**Screening crystals that contain hafnium for a chosen mean nearest-neighbour distance**

Goal: among 12 crystals that contain hafnium, a crystal with a mean nearest-neighbour distance of 2.225 Å (within 0.020 Å). Each candidate was run singly with PBEsol in VASP. Known beforehand, the mean atomic mass of each candidate is listed below.

```
candidate	mean atomic mass (u)
Hf4WC5 (R-3m)	95.8
HfGeO4 (P2_1/c)	52.5
Hf4CoP (P4/mcc)	134.0
BaHfAl2O6 (Imm2)	46.6
HfSiGe4N8 (R3m)	43.5
HfTiSi4 (P2/c)	56.4
LaHf2TaO8 (I-4)	67.1
HfTi3O8 (C222)	37.5
HfTaC2 (P4/nmm)	95.9
SrHfNbPbO6 (F-43m)	66.2
HfAl3B8 (P6/mmm)	28.8
Zr2HfW3N6 (P3)	83.0
```

Among crystals that contain hafnium, a higher mean atomic mass had mostly gone with a larger mean nearest-neighbour distance in earlier results. The search was steered by this. Run 1 was on BaHfAl2O6. The mean nearest-neighbour distance came to 1.983 Å. To bring the value up toward the target, a higher mean atomic mass was tried: Zr2HfW3N6, at 83.0 u, which gave 2.110 Å. Result too low. Moved to a higher mean atomic mass with HfTaC2 (95.9 u): 2.219 Å. That matched the target of 2.225 Å within the tolerance, and the search among crystals stopped here.